## The effective electron mass of crystals of space group P3m1: looking for a match

We search 9 crystals of space group P3m1 for an effective electron mass of 0.39 mₑ, allowing 0.03 mₑ either way. One candidate at a time, the effective electron mass is calculated with r2SCAN in Quantum ESPRESSO. Before these calculations, all structures were relaxed with PBE.

For each candidate, the minimum direct gap is already known from earlier calculations. The values are collected in the following table.

```
candidate  minimum direct gap (eV)
B2PN                         0.936
Zn3HgS4                      1.102
ZnSiN2                       0.830
LaScO3                       4.154
Zn2CdHgS4                    0.940
YAlO3                        3.524
MgZn2CdS4                    2.034
HfSi5C6                      1.411
ZnHgS2                       0.618
```

We can use what earlier results tell us about crystals of space group P3m1. In these, the ones with a larger minimum direct gap mostly also have a larger effective electron mass, and this steers the search. The first candidate is ZnHgS2, and its effective electron mass comes out at 0.09 mₑ. Too low. The next candidate should have a larger minimum direct gap, so we pick MgZn2CdS4, with 2.034 eV, and get 0.20 mₑ. We are too low, which points to a crystal with a larger minimum direct gap. With 3.524 eV, YAlO3 fits, and it gives 0.40 mₑ. This is the crystal that meets the target, found after three runs.